From a set of 10 crystals of two elements, a crystal with a minimum optical phonon frequency of 43 cm⁻¹, within 5 cm⁻¹, is to be found. For this, MACE-MPA-0 calculations in MACE 0.3.16 are carried out on one candidate after another.

Values of the bulk modulus from earlier calculations are available for all candidates and are collected below.

```
candidate        bulk modulus (GPa)
CuS (P4_2/mmc)                   71
SrO2 (I4/mmm)                    83
Co3Ag (I4/mmm)                  166
CoAg3 (P-6m2)                   100
NiPt (P4/mmm)                   223
TaB2 (P6/mmm)                   240
Co4Rh (Immm)                    210
Ni2Si5 (P4/mmm)                 128
SiGe9 (R3m)                      75
Sn5Sb (Cm)                       47
```

In earlier results for crystals of two elements, the minimum optical phonon frequencies and bulk moduli mostly rise together: a higher bulk modulus goes with a higher minimum optical phonon frequency. The search draws on this. For Co3Ag, the first candidate, the result is 102 cm⁻¹. To bring the result down, a candidate with a lower bulk modulus is needed. The next calculation is for Ni2Si5, with a bulk modulus of 128 GPa, and gives 38 cm⁻¹. This satisfies the tolerance, so the crystal is the one sought. The search required two runs in total.